Which of 10 crystals that contain indium has a minimum direct gap of 2.2 eV, within 0.1 eV? We calculate the minimum direct gap for one candidate at a time, using PBE+U in VASP. The relaxation of the structures was done beforehand, with PBEsol.

The following table lists the mean atomic mass of the candidates, which is already known.

<table>
<tr><th>candidate</th><th>structure</th><th>mean atomic mass (u)</th></tr>
<tr><td>KInSe2</td><td>I-42d</td><td>77.97</td></tr>
<tr><td>InCuSe2</td><td>I-42d</td><td>84.08</td></tr>
<tr><td>YIn3O6</td><td>R3</td><td>52.94</td></tr>
<tr><td>Cs2InCuCl6</td><td>Fm-3m</td><td>65.69</td></tr>
<tr><td>ScIn3O6</td><td>R3</td><td>48.54</td></tr>
<tr><td>LiInSe2</td><td>I-42d</td><td>69.93</td></tr>
<tr><td>ScZnInO4</td><td>R3m</td><td>41.31</td></tr>
<tr><td>KZnInH6</td><td>P-6m2</td><td>25.04</td></tr>
<tr><td>GaIn3O6</td><td>R3</td><td>51.02</td></tr>
<tr><td>GaInCu2O4</td><td>P-3m1</td><td>46.95</td></tr>
</table>

Earlier results for crystals that contain indium show a trend. Those with a higher mean atomic mass mostly have a smaller minimum direct gap. I used this to choose the next candidate.

The search begins with GaInCu2O4. Its minimum direct gap is 1.8 eV. Since the result is too low, we look for a lower mean atomic mass. ScZnInO4 has 41.31 u. Its result is 2.2 eV. This is within the tolerance of the target. So this is the crystal we were looking for.